**Search over share of Fe replaced by Ni for a target density of states near the Fermi level of Fe3OsB4 (Pm)**

This search looked for the share of Fe replaced by Ni that brought the density of states near the Fermi level of Fe3OsB4 (Pm) to 0.51 states/eV per atom, within 0.03 states/eV per atom, using MS2 calculations in VASP 6.6.1. Relaxed structures were taken from prior PBE calculations. No runs were possible at settings other than 0, 33.3, 66.7 and 100 %.

At 0 %, the first result was 0.56 states/eV per atom. Because the first run had already used an extreme setting and its value was too high, the search could only move in one direction. The next run used 33.3 %, which gave 0.43 states/eV per atom. The search ended without a match. Settings 0 % and 33.3 % are neighbours, and their results bracketed 0.51 states/eV per atom, yet both fell outside the tolerance. 0 % came closest at 0.56 states/eV per atom, and linear interpolation placed the target near 13 %.